## Strain along [110] under uniaxial stress as a means to set the uniaxial stress of Mg2SeS (P-4m2)

For Mg2SeS (P-4m2), the uniaxial stress is to reach 0.117 GPa, within 0.030 GPa. The strain along [110] under uniaxial stress needed for this is found with WC calculations in GPAW. Runs are available only at -1, -0.5, +0.5 and +1 %.

The first run, at −1 %, gives −0.241 GPa. So far the value is too low. It is known that more stretching needs more tensile stress. The search therefore moves to −0.5 %, which gives −0.124 GPa.

By a linear estimate from the last two runs, the target lies at about +0.53 %. The next run is at +0.5 %, the closest setting. It gives 0.130 GPa. The result is close enough to the target. The search took three runs.

The table that follows summarises the runs. Their order is the order of calculation.

| strain (%) | uniaxial stress (GPa) |
|---|---|
| −1 | −0.241 |
| −0.5 | −0.124 |
| 0.5 | 0.130 |